Picking out one of the crystals that contain oxygen by its band gap

Using HSE06@PBE in GPAW, we calculate the band gap of 11 crystals that contain oxygen one at a time until one reaches 4.9 eV, within 0.1 eV. All structures here are relaxed beforehand with PBEsol.

For each candidate, the table gives the known mean atomic mass.

\begin{tabular}{lr}
\hline
candidate & mean atomic mass (u) \\
\hline
Sr4SeO3 (Pm-3m) & 59.68 \\
W3MoO12 (I4mm) & 52.47 \\
SiGeSn2O8 (C2) & 38.84 \\
Ba2ZrHfAg4O8 (P-1) & 68.99 \\
KLiMoO4 (Cm) & 29.43 \\
RbAgO (I4/mmm) & 69.78 \\
Si3GeO8 (Immm) & 23.74 \\
Tl2TeO3 (C2/m) & 97.39 \\
HfGePbO6 (P2) & 61.59 \\
ZrHfPb2O6 (Pm) & 78.01 \\
AlGaO3 (P2\_1) & 28.94 \\
\hline
\end{tabular}

The choice follows a trend seen in earlier results for crystals that contain oxygen. Those with a higher mean atomic mass mostly have a smaller band gap.

1. Our first choice, Ba2ZrHfAg4O8, yields 3.3 eV.
2. Too low. A lower mean atomic mass should help, so we try SiGeSn2O8 (38.84 u) and get 4.4 eV.
3. We fit a straight line to the last two results and read off a mean atomic mass of about 25.14 u. Next is Si3GeO8, whose mean atomic mass of 23.74 u is closest. It gives 5.9 eV.
4. A linear estimate from the last two results points to a mean atomic mass of about 33.81 u. We take KLiMoO4, at 29.43 u the closest remaining candidate, and obtain 5.8 eV.

With a target of 4.9 eV, the results and the search rule bound the mean atomic mass below by 29.43 u and above by 38.84 u. No untried candidate lies within these bounds, so the search stops after four runs without a result. The closest result is that of SiGeSn2O8, 4.4 eV.